**Search over strain along [001] under uniaxial stress for a target band gap in TiSnPb2O6 (P4mm)**

Sought here is the strain along [001] under uniaxial stress at which TiSnPb2O6 (P4mm) attains a band gap of 2.51 eV, within 0.01 eV, as calculated with LDA in VASP. Runs are restricted to -3.6, -2.4, -1.2 and 0 %, and no intermediate settings can be computed.

A first run at 0 % results in 2.34 eV. A value that is too low, from a first run at an extreme setting, leaves settings on one side only. Next in line was -1.2 %, which gave 2.39 eV.

A straight line through the last two runs reaches the target at about -4.1 %. The nearest available setting is -3.6 %, which gives 2.50 eV. This lies within the tolerance, and the search ends here.